The task is to find the biaxial strain in the (0001) plane that brings the mean nearest-neighbour distance of FeI2 (CdI2 type) to 2.787 Å. A deviation of up to 0.002 Å is accepted. We use rev-vdW-DF2 in VASP. Only the settings -4.5, -3, -1.5 and 0 % are available for runs.

A first run at -4.5 % gives 2.759 Å. The value so far is too low. It is known that stretching a crystal usually moves its atoms apart. The next run therefore used -1.5 % and gave 2.787 Å. This meets the target of 2.787 Å within the tolerance. The search ends after two runs.